# Screening crystals that contain silicon by formation energy

Which of these 9 crystals that contain silicon reaches a formation energy of -1.87 eV/atom, within 0.09 eV/atom? We find out by running PBEsol in GPAW 26.7.0 on one candidate after another. We start from known values. Earlier calculations give the following volumes per atom:

| candidate | volume per atom (Å³) |
|---|---|
| Zn2SiSnO6 (R3) | 10.2 |
| TaSi5Ge6 (P-4m2) | 22.0 |
| TiCo6Si2Ge4 (P-6m2) | 12.2 |
| Mg2SiGeO6 (R3) | 9.4 |
| Si4Ge3Sn5 (P3m1) | 26.4 |
| Nb8Ni2SiSb (P422) | 16.4 |
| Zn4SiSn3As8 (C2) | 24.1 |
| SiGe4C3 (P3m1) | 14.9 |
| ZrPd3Si3Ge (Pm) | 15.4 |

For crystals that contain silicon, earlier results suggest a simple rule: a larger volume per atom mostly means a higher formation energy. We follow it here.

We begin with ZrPd3Si3Ge, which gives -0.53 eV/atom. That is too high, so next we take a crystal with a smaller volume per atom: Mg2SiGeO6, whose volume per atom is 9.4 Å³. It gives -2.51 eV/atom. Going by a straight line through the last two points, a volume per atom of about 11.3 Å³ should hit the target. The nearest candidate left is TiCo6Si2Ge4 (12.2 Å³), giving -0.47 eV/atom. By a linear estimate, the target should sit at a volume per atom near 10.3 Å³. So we try Zn2SiSnO6, whose volume per atom of 10.2 Å³ is closest, and obtain -1.88 eV/atom. This crystal meets the target, and we stop after four runs.